### A search among point defects in crystals that contain arsenic for a chosen change in volume per atom

My question here is which of 12 point defects in crystals that contain arsenic reaches a change in volume per atom of -3.81 %, with a tolerance of 0.20 %. I answered it by calculating candidates one after another with PET-OMAD-S in UPET.

Earlier calculations provide the distance to the site's neighbours of every candidate, and I collect them here.

| candidate | crystal structure | defect | mean distance to neighbours (Å) |
|---|---|---|---|
| AlInAsP | Pmm2 | Te-doped, cell of 32 atoms | 2.777 |
| Ga3SbAs2 | P3m1 | 5.56% C | 2.059 |
| Al7As5P2 | R3m | Sn-doped, cell of 42 atoms | 2.561 |
| In2AsP | P-4m2 | Si-doped, cell of 32 atoms | 2.548 |
| GaInAsN | P3m1 | 11.1% S | 2.492 |
| Hf2SiAs3 | P-4m2 | Pb-doped, cell of 24 atoms | 2.785 |
| In6AsN5 | R3 | 16.7% Ti | 1.960 |
| Ga3Sb2As | P3m1 | 12.5% Ge | 2.431 |
| Zn2Ni2SbAs | P4mm | Si-doped, cell of 24 atoms | 2.421 |
| Al2In3As3P2 | Cm | 11.1% S | 2.523 |
| In4AsP3 | P-43m | Si-doped, cell of 32 atoms | 2.550 |
| Ga3AsPN | P3m1 | S-doped, cell of 24 atoms | 2.380 |

Among point defects in crystals that contain arsenic, a larger distance to the site's neighbours has mostly gone together with a larger change in volume per atom in earlier results, and I let this guide my choice.

1. For Sn-doped Al7As5P2, the first candidate, I obtain 0.97 %.
2. The result is above the target. Moving to a smaller distance to the site's neighbours, I took In6AsN5 with 16.7% Ti, at 1.960 Å, which gives -3.82 %.

With this, I have found the crystal sought. The search took two runs.